Here the goal is an electron affinity of 3.49 eV for Mg2ZnO3 (P-3m1), within 0.01 eV, and the setting to vary is thickness of a film with (11-20) faces. All runs use PBEsol in VASP. Settings other than 4.5, 6, 7.5 and 9 Å could not be run, so only those values are covered.

A first run at 9 Å yields 3.37 eV.

With the first run at the end of the range already too low, the search could only move one way. Running 6 Å gave 3.49 eV.

With that, the target is met within tolerance and no further runs are needed.